Here we search for the biaxial strain in the (001) plane at which the volume per atom of Al3InO6 (Cm) equals 10.53 Å³ to within 0.02 Å³, using PBE+D3(BJ) in SIESTA 5.4.2. Calculations are only available at the following settings: -1, -0.5, 0, +0.5 and +1 %.

To begin with, we calculate at +1 % and get 10.84 Å³. The value so far is too high. Since stretching a crystal usually gives it more volume, the next setting to try is 0 %, which gave 10.69 Å³. Drawing a straight line through the last two results puts the target at about -1.07 %. We run at -1 %, the closest setting available, and get 10.54 Å³. That is within the tolerance, so the search stops here.

All of the runs mentioned above are gathered in the following table, in the order they were made.

| strain (%) | volume per atom (Å³) |
|---|---|
| 1 | 10.84 |
| 0 | 10.69 |
| -1 | 10.54 |